At which biaxial strain in the (100) plane does the strain normal to the plane of ZrHfO4 (Pc) reach 1.6 %, within 0.2 %? Calculations with LDA in VASP are used to answer this question. Calculations are available only at the following settings: -2, -1, +1 and +2 %.

The search begins at +1 %, where the result is −0.8 %. It is well established that a crystal that is stretched in a plane usually gets thinner across it. As the current result was too low, the setting −1 % was the sensible next choice, and it returned 0.8 %. Drawing a straight line through the last two points places the target near −2.0 %. The run is made at −2 %, the nearest possible setting, and returns 1.5 %. The value is acceptably close to 1.6 %, and no further runs are required.